For Ca3Zn6BiAs3P2 (P31m), the strain along [11-20] under uniaxial stress is to be found at which the band gap comes to 0.326 eV ± 0.006 eV. Each setting is calculated with PBE in Quantum ESPRESSO. We can perform runs at -1.6, -0.8, 0, +0.8 and +1.6 %, but at no other settings.

Starting at +1.6 %, the result is 0.185 eV. The starting setting was the most extreme one available, and the value it produced was too low. It follows that the answer must lie among the settings on one side only. The next step therefore takes +0.8 %, with the result 0.246 eV. The last two runs, joined by a straight line, point to roughly -0.25 %. The closest setting that can be used is 0 %, and it yields 0.315 eV.

The last step was not yet far enough. The next setting, -1.6 %, lies beyond it and gives 0.347 eV. Assuming a straight-line dependence through the last two runs, the target would be met at about -0.55 %. At -0.8 %, the nearest available setting, the result is 0.329 eV. With this the target of 0.326 eV is met within the tolerance, and the search is complete.